Task: among 10 crystals of space group R3m, find one with a mean nearest-neighbour distance of 2.5118 Å to within 0.0200 Å. Candidates are calculated one after another with PBEsol in VASP 6.6.1. Here is the mean atomic mass for every candidate, known before the search:

```
candidate   mean atomic mass (u)
CdCoSi2As2                  62.9
Al2In3AsP4                  59.7
CdO                         64.2
SiGe5Sn2                    78.6
AlNi2AuSb2                  97.5
HfMoCN                      75.1
Fe2CoNi2                    57.6
B5Sb2N3                     34.0
CdHgS2                      94.3
ScGaCuO4                    34.6
```

In earlier results for crystals of space group R3m, those with a higher mean atomic mass mostly showed a larger mean nearest-neighbour distance. So we lean on the mean atomic mass when choosing.

CdCoSi2As2 goes first and gives 2.4476 Å.

Below target. Next is CdO, with a higher mean atomic mass (64.2 u). Result: 2.1942 Å.

The result for CdO goes against the guide, so there is more at play than mean atomic mass. We keep going. Since the result is too low, the next candidate should have a higher mean atomic mass. We choose CdHgS2, with 94.3 u, and obtain 2.5338 Å.

Too high, so we chose SiGe5Sn2, with a lower mean atomic mass of 78.6 u. It gives 2.5098 Å.

So this crystal is the one the search was after. Done after four runs.